A maximum zone-centre phonon frequency without LO shift of 291.69 cm⁻¹, within 10.00 cm⁻¹, is sought among 10 crystals of two elements. For this purpose, the candidates are calculated individually with VASP 6.6.1 at the PBEsol level.

Values of mean nearest-neighbour distance from earlier calculations are given below for all candidates.

```
candidate    structure  mean nearest-neighbour distance (Å)
TaW3        Cu3Au type                               2.8598
NiO        zinc blende                               1.9050
Al3Sn         P6_3/mmc                               2.9053
TaAl3           P4/mmm                               2.7822
NbCu         CsCl type                               2.6744
LaPd3       Cu3Au type                               2.9347
AgSn           WC type                               2.9571
ZrS          rock salt                               2.5841
SiGe3              R3m                               2.4114
TiB               Pnma                               2.0697
```

For crystals of two elements, a larger mean nearest-neighbour distance has been found in earlier results to go mostly with a lower maximum zone-centre phonon frequency without LO shift, and the selection was guided accordingly.

The calculation for LaPd3, chosen as the first candidate, gives 160.30 cm⁻¹.

As the value falls short of the target, a candidate with a smaller mean nearest-neighbour distance is chosen, namely TaAl3 (2.7822 Å), which yields 295.32 cm⁻¹.

This is within the tolerance of the target, 291.69 cm⁻¹, and this crystal is therefore identified as the one sought. The search ended after two runs.